In this exercise we ask at which thickness of a film with (010) faces the band gap of KCSN (Pbcm) reaches 4.334 eV, within 0.020 eV. We answer it with PBEsol calculations in the unnamed code. Only the settings 6.6, 9.9, 13.1 and 16.4 Å are open to us, so we work with these.

We start at 13.1 Å. The result is 4.061 eV.

We are below the target and need a second point to find the direction. At 6.6 Å, the result is 4.332 eV. This is within the tolerance, so the search ends here.